## The lattice parameter c of AlGa2P3 (Cm) as a function of pressure

For AlGa2P3 (Cm), which pressure brings the lattice parameter c to 9.1661 Å, give or take 0.0070 Å? We find out by running WC in SIESTA. Keep in mind that the runs are limited to 0, 1, 2, 3 and 4 GPa.

Starting at 1 GPa, we obtain 9.2005 Å. We are too high at the moment. Recall that pressure usually shortens the lattice parameters. Following that, we try 3 GPa next, which gives 9.1339 Å.

A straight line through the last two runs reaches the target at about 2.0 GPa. The nearest available setting is 2 GPa, and it gives 9.1665 Å. This lands close enough to 9.1661 Å, and we stop.